The band gap of ScPb2SbO6 (P4/mmm) should come to 2.51 eV, within 0.02 eV. The question is which biaxial strain in the (100) plane achieves this, and r2SCAN calculations in VASP settle it. The calculations could be run only at 0, +1.2, +2.4 and +3.6 %.

The first run, at +3.6 %, gives 2.48 eV.

Starting at one end of the range gave a value below the target. The search can now only go in one direction. It continues with +2.4 %. The result there is 2.57 eV. The target of 2.51 eV sits between two neighbouring settings, +2.4 % and +3.6 %. Both results stay outside the tolerance. So the search ends without a hit. The closest result belongs to +3.6 %: 2.48 eV. A straight line between the two points meets the target at about +3.2 %.